### Searching crystals that contain oxygen for a given Young's modulus

The workflow calculates the Young's modulus of 12 crystals that contain oxygen, one at a time. It stops when a result lies within 7.00 GPa of 92.19 GPa. The calculations use PET-OMat-S in UPET. The table below gives the known volume per atom of each candidate. The values are taken from earlier calculations.

```
candidate,structure,volume per atom (Å³)
SiO2,P3_221,13.29
BaZrAl2O6,P4/mmm,10.78
HfPbO3,cubic perovskite,14.32
Ti2VWO8,C2/m,11.11
Na2MgMn3O8,R-3m,11.40
MnZn2CdO4,P3m1,13.96
HfV3O8,Pmmm,10.95
TiO2,fluorite,9.43
NbVIr2O8,Cmm2,11.25
NbMoO4,P2_1/c,11.43
Li2NiP2O7,Imma,12.80
ReW2S6O3,Cmmm,22.82
```

Among crystals that contain oxygen, a larger volume per atom mostly goes with a lower Young's modulus. The search uses this to choose the next candidate. The search begins with NbVIr2O8, which gives a Young's modulus of 245.05 GPa. Since the value is too high, the next crystal needs a larger volume per atom. MnZn2CdO4 has a volume per atom of 13.96 Å³. Its calculated value is 87.26 GPa. The sought crystal has been found. No further candidates are checked.